Calculations with PBEsol, run in VASP 6.6.1, are used here to find the pressure that brings the maximum zone-centre phonon frequency without LO shift of Ba2SnO4 (I4/mmm) to 655.83 cm⁻¹ within 3.00 cm⁻¹. Here the choice is restricted: a run can be set up at 0, 1.5, 3 and 4.5 GPa, but nowhere else.

Starting at 0 GPa, the calculation gives 604.70 cm⁻¹. With the first run at a limit of the range and its value too low, the remaining candidates all lie on one side. Trying 3 GPa next gives 640.62 cm⁻¹. The last two points, joined by a straight line, suggest about 4.3 GPa. Taking the nearest setting, 4.5 GPa, the result is 657.52 cm⁻¹. Close enough: the search is complete.